We have 11 crystals of space group R3m and want the one whose shear modulus is 40.09 GPa, give or take 2.00 GPa. Using PET-OMAD-S in UPET, we compute the shear modulus candidate by candidate.

We start from known values. Earlier calculations give the following mean nearest-neighbour distances:

```
candidate	mean nearest-neighbour distance (Å)
In5SbAsP3	2.59
Ga2In3N5	2.03
ZrVWC2	2.13
K2Ba3Sr2Ca	4.12
Al5SbAsP3	2.41
Ga5SbAsP3	2.39
ZnAlPS	2.32
AlCuAg	2.58
Al7As5P2	2.42
GaAl3As4	2.46
Ga7SbAs5P	2.44
```

Earlier results give a guide for crystals of space group R3m: when the mean nearest-neighbour distance is larger, the shear modulus is mostly lower.

Our first calculation, for GaAl3As4, gives 36.32 GPa. That is too low, so next we take a crystal with a smaller mean nearest-neighbour distance: Ga5SbAsP3, whose mean nearest-neighbour distance is 2.39 Å. It gives 36.45 GPa. Since the result is below the target, we pick ZnAlPS, with a smaller mean nearest-neighbour distance of 2.32 Å. Result: 39.58 GPa. This is the crystal we were looking for, found after three runs.